## Finding a wanted minimum direct gap within crystals that contain niobium

This search looked for a minimum direct gap of 0.6 eV, within 0.1 eV, among 11 crystals that contain niobium. The minimum direct gap was computed candidate by candidate with PBEsol in ABINIT 10.8.3.

Values of formation energy for all candidates were available from earlier calculations and are tabulated below.

| candidate | formation energy (eV/atom) |
|---|---|
| KCaZrNbO6 (F-43m) | −2.9245 |
| Nb2O5 (I4/mmm) | −2.5694 |
| Li2TaNbO6 (P4/mmm) | −2.5527 |
| NbPb2BiO6 (Pmm2) | −1.6501 |
| Cs2TaNbO6 (P4/mmm) | −2.4427 |
| LiNbS3 (C2/m) | −1.0161 |
| Mg2ScNbO6 (P4/mmm) | −2.4883 |
| NaNbO3 (Amm2) | −2.5490 |
| K2TaNbO6 (Amm2) | −2.6825 |
| Na2TaNbO6 (R-3) | −2.6402 |
| NaNb2AgO6 (R3) | −2.2255 |

Among crystals that contain niobium, a higher formation energy had mostly gone with a smaller minimum direct gap in earlier results. The search used this as a guide, within crystals that contain niobium only. The first calculation, for Nb2O5, returned 1.0 eV. Since the value exceeded the target, NaNb2AgO6 was chosen for its higher formation energy of −2.2255 eV/atom. Its result was 2.0 eV. The result for NaNb2AgO6 moved away from the target, against the rule of thumb, so the formation energy was not all that counted. The search continued. Since the value exceeded the target, LiNbS3 was chosen for its higher formation energy of −1.0161 eV/atom. Its result was 0.5 eV. Target met by LiNbS3: 0.5 eV, after three runs.